This entry searches 13 crystals that contain indium for a band gap of 1.126 eV, allowing a deviation of 0.100 eV. Each candidate is calculated separately with LDA in VASP. The crystal structures had previously been relaxed with PBEsol, and these calculations were made on the relaxed structures. Known in advance for all candidates is the mean atomic mass, as listed here:

| candidate | mean atomic mass (u) |
|---|---|
| YSc2In2N5 (C2/m) | 47.85 |
| InCuO2 (R-3m) | 52.59 |
| ScAl2InN4 (I-4) | 33.72 |
| GaIn3As2P2 (R3m) | 78.25 |
| MgIn2S4 (spinel) | 54.60 |
| AlGa3In2N6 (P31m) | 45.82 |
| Ti6AlInC2 (Pmma) | 45.30 |
| In5SbAs4 (I-4m2) | 99.55 |
| V3InN4 (Pm-3m) | 40.46 |
| AlInO3 (R3c) | 37.96 |
| ScInN2 (P4/mmm) | 46.95 |
| Mn6In2CN (P4/mmm) | 58.53 |
| GaIn2As3 (P3m1) | 87.35 |

The selection is guided by a trend found earlier for crystals that contain indium: those with a higher mean atomic mass tend to have a smaller band gap. GaIn2As3 is calculated first and gives 0.000 eV. As the result falls short of the target, the next candidate should have a lower mean atomic mass. Mn6In2CN, with 58.53 u, gives 0.000 eV. Since the value is too low, ScAl2InN4 is calculated next, its mean atomic mass (33.72 u) being lower. The result is 2.596 eV. A straight line through the last two results places the target at a mean atomic mass of about 47.77 u. Of the remaining candidates, YSc2In2N5 comes nearest (47.85 u), and it gives 1.311 eV. On a linear estimate from the two most recent results, the target corresponds to a mean atomic mass near 49.88 u. The closest remaining candidate is InCuO2, at 52.59 u. Its result is 0.463 eV. The search is concluded with a negative result. According to the results so far and the rule applied, the mean atomic mass of the sought crystal ought to lie in the interval from 47.85 u to 52.59 u. Every untried candidate lies outside it. The closest value recorded is 1.311 eV, for YSc2In2N5.